**The electron affinity of sheets that contain selenium and the search for a target value**

The aim is to find, among 12 sheets that contain selenium, a crystal whose electron affinity is 3.73 eV within 0.06 eV. Each candidate is calculated in turn with LAK in VASP. The crystal structures were relaxed beforehand with PBE+D3(BJ).

The following values of band gap for the candidates come from earlier calculations.

```
candidate          form  band gap (eV)
SnSeS          3 layers            1.4
MoSe2          2 layers            1.3
SnSe2          3 layers            1.2
In2SeS     single layer            2.3
ZrHfSe2S2  single layer            1.1
Ga2TeSe        2 layers            1.6
InSe           4 layers            1.9
WSe2       single layer            1.8
ZrHfSeS3       2 layers            1.3
HfSe2          2 layers            1.0
GaSe           4 layers            1.8
Sb4Se5S        2 layers            1.3
```

For sheets that contain selenium, earlier results show that the electron affinity is mostly smaller when the band gap is larger, so the next candidate is chosen with that in mind.

SnSeS comes first. Its electron affinity is 5.12 eV.

Since the value is too high, In2SeS follows, with its larger band gap of 2.3 eV. The result is 3.59 eV.

Since the value is too low, InSe follows, with its smaller band gap of 1.9 eV. The result is 3.79 eV.

This crystal is the one that was looked for, so the search ends here.